The question is at which pressure the elastic constant C11 of LiH (rock salt) reaches 138 GPa, within 7 GPa. It is answered by calculations with LDA in Quantum ESPRESSO. At settings other than 0, 5, 10 and 20 GPa, no runs could be done.

Starting at 10 GPa, one obtains 178 GPa. This value is too high. Since a single run does not indicate in which direction to proceed, a second run is made at 5 GPa. It gives 141 GPa. The deviation from the target is now within the tolerance, and the search is concluded.